# Screening crystals that contain oxygen for a target density

Which of 16 crystals that contain oxygen has a density of 2.67 g/cm³, within 0.20 g/cm³? To answer this, the density of one candidate after another is calculated with PBEsol in VASP 6.6.1. The following table lists the candidates together with their known mean atomic mass.

| candidate | mean atomic mass (u) |
|---|---|
| Cd2As2O7 (Fd-3m) | 44.24 |
| Mg5HgO6 (P-6m2) | 34.84 |
| MgHg3O4 (Pm) | 86.26 |
| CsCuO2 (Cmcm) | 57.11 |
| NaLiTa2O6 (R32) | 48.78 |
| K2PO3F (Pnma) | 25.17 |
| MnFe2O4 (spinel) | 32.95 |
| CoCu3Pd4O8 (R-3m) | 50.20 |
| ZrTiNb2O8 (Pmm2) | 37.74 |
| CrCdO2 (P2_1/m) | 49.10 |
| InCuO (P4_322) | 64.79 |
| Li6PBrO5 (F-43m) | 17.89 |
| HfSi2GeO8 (C2) | 36.27 |
| KLaZrHfO6 (F-43m) | 54.37 |
| Zr3SiO8 (Pmm2) | 35.81 |
| NaLiVBiO6 (R3) | 38.58 |

The search is guided by a trend seen in earlier results for crystals that contain oxygen, where a higher mean atomic mass mostly comes with a higher density. The first calculation, for InCuO, yields a density of 6.05 g/cm³. The value is above the target. The next candidate therefore has a lower mean atomic mass: Mg5HgO6, at 34.84 u, gives 4.67 g/cm³. Since the last result is too high, Li6PBrO5 is chosen next for its lower mean atomic mass of 17.89 u. The calculation gives 2.73 g/cm³. This is the crystal the search was looking for, so no further candidates need to be checked.